Calculations with PBE in Quantum ESPRESSO are used to find at which pressure the band gap of Tl3BiF6 (Fm-3m) equals 1.689 eV, within 0.020 eV. Calculations are available only at 0, 0.5, 1 and 2 GPa.

The search begins at 0 GPa, which gives 1.854 eV.

The search began at the end of the range of settings, where the result came out too high. This leaves settings on one side only. With 1 GPa the calculation gives 1.695 eV. This meets the target of 1.689 eV within the tolerance, which ends the search.